r2SCAN0 calculations in the unnamed code, one candidate at a time, seek a band gap of 2.79 eV (within 0.20 eV) among 14 crystals that contain indium. The structures used here are those relaxed with PBEsol.

Already known for all candidates is the mean atomic mass:

| candidate | mean atomic mass (u) |
|---|---|
| InBN2 (Cm) | 38.4 |
| Ga3In2N5 (R3m) | 50.9 |
| Ga3In2P5 (R3m) | 59.4 |
| Al2GaInO6 (R3) | 33.5 |
| Ga3In2As5 (R3m) | 81.3 |
| Sc4Al2GaInN8 (P2/m) | 33.1 |
| Sc4AlGa2InN8 (P2/m) | 35.8 |
| ScGaIn2N4 (R-3m) | 50.0 |
| Sc2GaInO6 (R3) | 37.0 |
| ScInN2 (Cm) | 46.9 |
| YGa2In3N6 (P3m1) | 54.7 |
| AlGa2InO6 (R3) | 37.7 |
| InAlN2 (Cm) | 42.5 |
| In2O3 (R-3c) | 55.5 |

For crystals that contain indium, earlier results link a higher mean atomic mass mostly to a smaller band gap. The search uses this to choose candidates.

1. Starting with InAlN2 gives 3.31 eV.
2. The result is too high, so ScInN2 follows, with a higher mean atomic mass of 46.9 u. It yields 3.46 eV.
3. Contrary to the rule of thumb, the value for ScInN2 departs from the target. Other factors than mean atomic mass matter, and the search goes on. To bring the value down, YGa2In3N6 with a higher mean atomic mass (54.7 u) is calculated next: 2.81 eV.

The result is within the tolerance, and this crystal is the one sought.